At which strain along [001] under uniaxial stress does the mean nearest-neighbour distance of ZrHf2NbN4 (Cmmm) come to 2.246 Å, within 0.001 Å? This is determined with r2SCAN in the unnamed code. Calculations are available for -4.5, -3, -1.5 and 0 % only.

A first run at -3 % gives 2.239 Å.
It is known that stretching a crystal usually moves its atoms apart. As the current value is too low, 0 % is run next and gives 2.253 Å.
A straight line through the last two runs reaches the target at about -1.5 %. The nearest available setting, -1.5 %, gives 2.246 Å.
The target is thus met within the tolerance after three runs.

The table below gives every run in the order performed.

| strain (%) | mean nearest-neighbour distance (Å) |
|---|---|
| -3 | 2.239 |
| 0 | 2.253 |
| -1.5 | 2.246 |